We search 9 crystals that contain gallium for an effective hole mass of 0.269 mₑ, allowing a tolerance of 0.060 mₑ. Each candidate is treated individually with SIESTA at the PBE+D3 level. All calculations were performed on structures previously relaxed at the PBE level. The band gap of each candidate, known from earlier calculations, is listed below.

```
candidate     structure  band gap (eV)
Ga3In4P7            R3m          0.615
AlGa4P5             I-4          1.673
Zn2AlGaIn2O8        R3m          1.476
AlGaIn2O6            R3          1.895
Ga10SbAsP8           Pm          0.399
AlGaIn2S6            Cm          1.159
AlGaIn2Se6           Cm          0.528
LuAl2GaO6            R3          3.625
AlGa2In2N5       C222_1          0.775
```

Within crystals that contain gallium, a larger band gap has mostly been found together with a larger effective hole mass in previous results, and this observation informs which candidate is examined next.

The first candidate is Ga3In4P7, with a calculated effective hole mass of 0.147 mₑ. The result being too low, the search proceeds to AlGa2In2N5, whose band gap of 0.775 eV is larger. It returns 0.284 mₑ. After two runs, AlGa2In2N5 is found to meet the target, with 0.284 mₑ.